The goal is a Fermi velocity of 4.126 ×10⁵ m/s for Pt (fcc), within 0.010 ×10⁵ m/s. We change the strain along [110] under uniaxial stress and calculate the Fermi velocity with AM05+SOC, using VASP 6.6.1. You can run the calculation at 0, +1.5, +3 and +4.5 %, but at no other setting.

The first run is at 0 %. It gives 4.101 ×10⁵ m/s.

The first run used the setting at one end of the range, and its value is too low. Only settings on one side are left. The next run uses +3 %. It gives 4.154 ×10⁵ m/s.

A linear estimate from the last two runs gives about +1.4 %. The nearest setting available is +1.5 %. There we get 4.102 ×10⁵ m/s.

The target 4.126 ×10⁵ m/s lies between the results for +1.5 % and +3 %. These two settings are neighbours. Neither result is within the tolerance. The closest is +1.5 %, with 4.102 ×10⁵ m/s. A straight line between the two results reaches the target at about +2.2 %.

All runs are collected in the following table, in the order in which they were made.

| strain (%) | mean Fermi velocity (×10⁵ m/s) |
|---|---|
| 0 | 4.101 |
| 3 | 4.154 |
| 1.5 | 4.102 |